The aim is to identify, among 13 films that contain indium, one with a surface energy of 1.292 J/m² (within 0.040 J/m²), calculating candidates one after another with MACE-MPA-0+D3(BJ) in MACE. Listed below is the mean nearest-neighbour distance for each candidate, as known from earlier calculations.

```
candidate        crystal structure    film  mean nearest-neighbour distance (Å)
GaInP2(11-20)                 P3m1   4.0 Å                                2.356
GaInO3(0001)                   R-3   4.7 Å                                2.004
In3SbAsP(100)                 Imm2   8.7 Å                                2.618
ScInCu2O4(010)                C2/m   4.9 Å                                1.896
AlInP2(11-20)                  R3m   6.0 Å                                2.380
In2SeS(100)                 Pmn2_1   6.0 Å                                2.530
ScInN2(11-20)                 P3m1   7.1 Å                                2.055
In5As3P2(11-20)                R3m   4.2 Å                                2.559
Ga2InN3(010)                    Cm  15.0 Å                                1.957
In2Si2O7(110)                 C2/m  15.6 Å                                1.730
AlInCdO4(11-20)                R3m   6.7 Å                                1.972
In2SbAs(11-20)                 R3m   4.5 Å                                2.667
InN(11-20)                wurtzite   3.6 Å                                2.082
```

Earlier results for films that contain indium show that those with a larger mean nearest-neighbour distance mostly have a lower surface energy. This trend guided the choice of candidates.

1. For In2SeS(100), the first candidate, the result is 0.706 J/m².
2. Since the value falls short, a candidate with a smaller mean nearest-neighbour distance comes next. That is InN(11-20) (2.082 Å), which gives 1.307 J/m².

This matches 1.292 J/m² within the tolerance, and the search ends with this crystal.